Locating the strain along [001] under uniaxial stress at which Ti2Ni (Fd-3m) reaches a set uniaxial stress

For Ti2Ni (Fd-3m), we look for the strain along [001] under uniaxial stress at which the uniaxial stress equals 2.9 GPa to within 0.3 GPa. Each run uses MEAM in LAMMPS 22 Jul 2025. Only the settings -2.4, -1.2, +1.2 and +2.4 % can be computed, and the search is restricted to them.

At +1.2 %, the first result is 1.5 GPa. The value so far is too low. Since more stretching needs more tensile stress, the next run moves to +2.4 %. It gives 2.9 GPa. The result is close enough to 2.9 GPa, and no further runs are needed.